Target: a volume per atom of 15.29 Å³, within 0.20 Å³, among 14 crystals that contain titanium. Candidates are computed in turn with MACE-MPA-0 in MACE 0.3.16. Below, the mean atomic mass of each candidate, known in advance.

```
candidate      structure  mean atomic mass (u)
ScTi2AuO6          I-42m                 43.37
TiCrCo4            F-43m                 55.93
CaTiRuPbO6           I-4                 49.22
NaLaHfTiO6         F-43m                 48.43
Y3TiO6                Cm                 41.06
Ti5C2N3           I4/mmm                 30.54
TiNbGa2             Pmmm                 70.05
TiP             P6_3/mmc                 39.42
TiFeCo2          Heusler                 55.39
TiO2                Pa-3                 26.62
TiPt4Si3              Pm                114.06
Zr3Ti2Si3       P6_3/mcm                 56.71
SrMgTi2O6          I-42m                 30.37
Ti2Al6Co2NiCu       Pmm2                 41.48
```

Earlier results for crystals that contain titanium show that a higher mean atomic mass mostly goes with a larger volume per atom, which guides the choice.

First up is TiPt4Si3, at 15.81 Å³. To come down, the next choice is TiNbGa2, whose mean atomic mass of 70.05 u is lower. It gives 16.08 Å³. Against the rule of thumb, TiNbGa2 lands further from the target. The mean atomic mass alone does not decide the result, and the search continues. To come down, the next choice is Zr3Ti2Si3, whose mean atomic mass of 56.71 u is lower. It gives 17.53 Å³. The result for Zr3Ti2Si3 moved away from the target, against the rule of thumb, so mean atomic mass is not all that counts. The search goes on. To come down, the next choice is TiP, whose mean atomic mass of 39.42 u is lower. It gives 15.41 Å³. This crystal is the one the search was looking for.